A density of 8.821 g/cm³, within 0.200 g/cm³, is the target. The 9 candidates are crystals of space group P4/mmm that contain copper, and each is calculated individually with MACE-MPA-0 in MACE 0.3.16. The candidates and their known mean atomic masses are listed below.

| candidate | mean atomic mass (u) |
|---|---|
| FeCu | 59.70 |
| Ti2AlCu | 46.57 |
| Cu2AgIr | 106.80 |
| Cu2AuSn | 110.69 |
| Al4CuIr | 60.62 |
| Ti4CuPd | 60.24 |
| Al2CoCu | 44.11 |
| Ba2ZnCuO4 | 58.45 |
| Al2Ni3Cu | 48.93 |

The choice of candidates rests on earlier results for crystals of space group P4/mmm that contain copper. In these, the density is mostly higher where the mean atomic mass is higher. The first candidate is Ti4CuPd. Its density comes out as 5.408 g/cm³. Being below the target, this calls for a candidate with a higher mean atomic mass. Cu2AgIr, at 106.80 u, gives 12.660 g/cm³. The result is above the target. The next candidate, Al4CuIr, has a lower mean atomic mass of 60.62 u and gives 6.014 g/cm³. The search closes here without a result. The rule that guided it, applied to the values obtained, calls for a mean atomic mass from 60.62 u to 106.80 u. No untried candidate lies in that range. Of the crystals computed, Al4CuIr came closest, with 6.014 g/cm³.